Share of H replaced by O needed to reach a target lattice parameter c in LaH2F (P6/mmm)

For LaH2F (P6/mmm), the question is which share of H replaced by O gives a lattice parameter c of 4.7216 Å, within 0.0030 Å. Calculations with SevenNet-l3i5, run in SevenNet, are used to answer it. The runs were limited to 0, 4.17, 6.25 and 12.5 %, and any answer has to be chosen from among these settings.

The first run, at 4.17 %, gives 4.6798 Å. The value falls short of the target, but from one run the direction cannot be known. A second run at 6.25 % gives 4.6987 Å.

The direction was right but the step too short. A run further on, at 12.5 %, gives 4.7207 Å. This is within the tolerance, so the search ends here.